Identifying, among crystals of space group Pc, a crystal with the required volume per atom

To identify, among 11 crystals of space group Pc, a crystal with a volume per atom of 52.508 Å³ to within 0.500 Å³, PET-OMat-S calculations in UPET are carried out for one candidate after another.

The table below gives the mean atomic mass of each candidate, which is known in advance.

| candidate | mean atomic mass (u) |
|---|---|
| Mg2SiGeN4 | 25.7 |
| Ag4TeSe | 106.3 |
| Nb2AsP | 72.9 |
| ZrHfSe4 | 97.6 |
| Ga4SbAs2P | 72.7 |
| HfNbO4 | 55.9 |
| CsRbI8 | 123.4 |
| ZrVO4 | 34.4 |
| HfVO4 | 48.9 |
| Zn2SiSnN4 | 41.7 |
| ZnCd2WN4 | 66.3 |

In earlier results for crystals of space group Pc, the mean atomic masses and volumes per atom have mostly risen together, a higher mean atomic mass usually meaning a larger volume per atom. The selection follows this pattern. For Mg2SiGeN4, the first crystal calculated, the volume per atom is 11.456 Å³. The value lies below the target, and CsRbI8, whose mean atomic mass of 123.4 u is higher, is tried next. The result is 52.196 Å³. As the value lies within the tolerance of the target, this crystal is the one sought, found after two runs.